We seek the strain along [010] under uniaxial stress at which SiSn (Pmma) attains a volume per atom of 27.086 Å³, within 0.010 Å³, using MACE-MPA-0 calculations in MACE. Calculations are, however, available only at -3, -2, -1 and 0 %, so the answer must be drawn from these settings alone.

The calculation at 0 % returns 27.220 Å³.

-2 % is the setting taken next. The reasoning is straightforward: the value is at present too high, and stretching a crystal usually gives it more volume. At -2 % the calculation gives 27.085 Å³.

As this is within the tolerance of the target, the search is complete, having required two runs in all.